The goal is to find the pressure that brings the band gap of SnSiO4 (C2) to 3.942 eV, with a tolerance of 0.050 eV. Each run is an HSE06@PBE calculation in GPAW. Before these calculations, all structures were relaxed with LDA. In this exercise, calculations are limited to 0, 1.5, 3 and 6 GPa.

We start at 0 GPa and get 4.929 eV.
With 3 GPa, the next run gives 4.708 eV. This is the only direction left, because the first run used the last setting at one end of the range and its value was too high.
This is an improvement, but not yet enough, so we continue to 6 GPa and get 3.914 eV.
That meets the target of 3.942 eV within the tolerance, and the search ends.
For exactly 3.942 eV, interpolating between the runs gives a setting of about 5.89 GPa.

The table gives the complete set of runs described above, from first to last.

| pressure (GPa) | band gap (eV) |
|---|---|
| 0 | 4.929 |
| 3 | 4.708 |
| 6 | 3.914 |